# The maximum zone-centre phonon frequency without LO shift of crystals that contain hafnium and the search for a target value

We look among 17 crystals that contain hafnium for a maximum zone-centre phonon frequency without LO shift of 377 cm⁻¹ within 20 cm⁻¹, calculating one candidate after another with MACE-MPA-0 in MACE.

Earlier calculations give the mean nearest-neighbour distance of each candidate:

```
candidate  structure  mean nearest-neighbour distance (Å)
HfNb            C2/m                               2.8559
Zr2Hf3O10     I4/mmm                               2.2059
Hf3P2S3        P-62m                               2.5504
HfSiSnC         Pmm2                               2.1662
HfSnO4        I4_1md                               2.0928
HfNbCN          P3m1                               2.2480
SrHfAl2O6     P4/mmm                               1.9936
Sr3HfTiO7       I4mm                               2.1489
HfTaN         P4/nmm                               2.2637
ZrHf2WN4        P3m1                               2.2376
BaHfN2           R3m                               2.1623
HfCoNiSi2      I-4m2                               2.3835
HfGeO4          R-3m                               2.0902
HfMnCu2S4      I-42m                               2.3568
Sc2Hf3C4O        R3m                               2.2586
Hf4Ni7Ge6      Im-3m                               2.5321
HfV          WC type                               2.8668
```

For crystals that contain hafnium, earlier results link a larger mean nearest-neighbour distance mostly to a lower maximum zone-centre phonon frequency without LO shift. The next candidate is picked accordingly.

1. First: HfTaN, giving 414 cm⁻¹.
2. Above the target, so a larger mean nearest-neighbour distance is needed: HfMnCu2S4, at 2.3568 Å, gives 358 cm⁻¹.

So this crystal is the one sought.